Finding the pressure that gives NiCu (Cmmm) the wanted lattice parameter a

At which pressure does the lattice parameter a of NiCu (Cmmm) reach 2.558 Å, within 0.003 Å? To answer this I ran calculations with WC in SIESTA. Only the settings 0, 3, 6, 9 and 12 GPa can be run, and no values in between.

I began at 0 GPa, which gave 2.608 Å.

It is known that pressure usually shortens the lattice parameters. As the value was too high, the next run used 6 GPa, and the result was 2.582 Å.

On a straight line through the two latest runs, the target falls at about 11.5 GPa. The run at 12 GPa, the closest available, gave 2.557 Å.

As this is within the tolerance, no further runs were needed. The search took three runs in total.